Among 10 films that contain germanium, one is to be found whose work function equals 4.85 eV within a tolerance of 0.03 eV. The candidates are calculated one after another, with WC in SIESTA.

The table below lists the mean nearest-neighbour distance of the candidates, taken from earlier calculations.

```
candidate         crystal structure                     film  mean nearest-neighbour distance (Å)
Si2GeC(11-20)                  P3m1                    5.1 Å                               2.0076
GeSnTe2(110)                 P4/mmm                   15.3 Å                               2.9520
Nb3Si3GeAs2(100)                  –  10 Å, Ge at the surface                               2.5768
Co2SiGe(001)                   P2_1                    9.0 Å                               2.2826
CaBe2Ge2(100)                P4/nmm                    7.9 Å                               2.4393
LaRhGe3(100)                   I4mm                    8.8 Å                               2.5849
Ge3Sn3Se4O8(001)                  –   8 Å, Se at the surface                               2.0516
NiGe(100)                      Pnma                    7.9 Å                               2.3687
PdPtSiGe(100)                Pmn2_1                    5.4 Å                               2.4259
MgGeSb2(11-20)                 P3m1                    6.6 Å                               2.6815
```

The selection is guided by earlier results for films that contain germanium, in which a larger mean nearest-neighbour distance mostly accompanies a smaller work function.

For NiGe(100), taken first, the work function comes out as 4.55 eV.

The value lies below the target. A candidate with a smaller mean nearest-neighbour distance is therefore needed, and Co2SiGe(001), with 2.2826 Å, is calculated, giving 4.42 eV.

For Co2SiGe(001), the value departs from the target instead of approaching it, which shows that the mean nearest-neighbour distance is not the only factor. The search goes on. As the result is too low, Si2GeC(11-20) is taken next, its mean nearest-neighbour distance of 2.0076 Å being smaller. The calculation gives 4.85 eV.

The search is concluded here, as this crystal gives the required value.